# Finding the biaxial strain in the (0001) plane that gives Fe3RuSi4 (R3) a chosen density

The question here is at which biaxial strain in the (0001) plane the density of Fe3RuSi4 (R3) reaches 6.70 g/cm³, to within 0.01 g/cm³. We answer it with PBE calculations in VASP. The available settings are -1, -0.5, 0, +0.5 and +1 %. Any answer therefore has to be one of these values.

We begin at 0 % and obtain 6.80 g/cm³.

The result so far is too high. Since stretching a crystal usually lowers its density, the next setting should lie on the side that corrects this, so we ran +1 %, which gave 6.70 g/cm³.

The value is within the tolerance, which completes the search after two runs.